# The lattice parameter c of ScInN2 (R-3m) as a function of share of In replaced by Ga

At which share of In replaced by Ga does the lattice parameter c of ScInN2 (R-3m) reach 15.2734 Å, within 0.0400 Å? I answer this question with calculations using PBEsol in VASP. Calculations are available only at the following settings: 0, 33.3, 66.7 and 100 %.

The run at 0 %, with which I began, gives 15.5688 Å. I began at one end of the range of settings, and the result there was too high. All remaining candidates lie on the opposite side, so the second run uses 33.3 %. It gives 15.2992 Å. This lies within the tolerance of the target, so I end the search here, after two runs.